Tuning the minimum direct gap of SiGe (zinc blende) by thickness of a hydrogen-capped film with (110) faces

The aim is to find the thickness of a hydrogen-capped film with (110) faces at which the minimum direct gap of SiGe (zinc blende) reaches 2.23 eV, within 0.06 eV. This is determined by a series of PBE calculations in SIESTA. The geometries were taken from an earlier relaxation with PBEsol. Calculations are available only at the following settings: 3.9, 5.9, 7.9 and 9.8 Å.

The initial setting is 5.9 Å. This gives 1.62 eV. The result lies below the target. To establish which way to proceed, the calculation is repeated at 9.8 Å, with the result 1.16 eV.

This step went in the wrong direction, so the search turns to 3.9 Å, on the opposite side. The result is 2.27 eV. The target of 2.23 eV is thereby met within the tolerance, and the search stops here.

All runs of this study are tabulated below in the order of their execution.

| thickness (Å) | minimum direct gap (eV) |
|---|---|
| 5.9 | 1.62 |
| 9.8 | 1.16 |
| 3.9 | 2.27 |